The question considered here is the pressure at which Zr2TiVS8 (P-3m1) attains a density of 3.95 g/cm³, with a tolerance of 0.02 g/cm³. Calculations with r2SCAN+D3(BJ), carried out in GPAW 26.7.0, are used to answer it. Calculations are available only at 0, 1, 2 and 4 GPa.

At 0 GPa, the starting point, the calculation gives 3.65 g/cm³.

Because pressure raises the density, a value that is too low points to 1 GPa as the next setting. This run gives 3.74 g/cm³.

The last two results, joined by a straight line, point to about 3.3 GPa. The nearest available setting is used, at 4 GPa, and gives 3.95 g/cm³.

This is within the tolerance of the target, and the search ends here.